The pressure is sought at which LaTiNO2 (Pmma) has a band gap of 0.577 eV within 0.005 eV. Each run is an LDA calculation in CP2K 2026.2. The structures used here are those relaxed with r2SCAN. The choice of setting is restricted to 0, 5, 10 and 15 GPa.

At 5 GPa, the first result is 0.612 eV. The result exceeds the target, and one run cannot show the way, so a run at 15 GPa follows. It yields 0.554 eV. A straight line through the last two runs reaches the target at about 11.0 GPa. The nearest available setting, 10 GPa, gives 0.579 eV. The target 0.577 eV is met within the tolerance, which ends the search after three runs.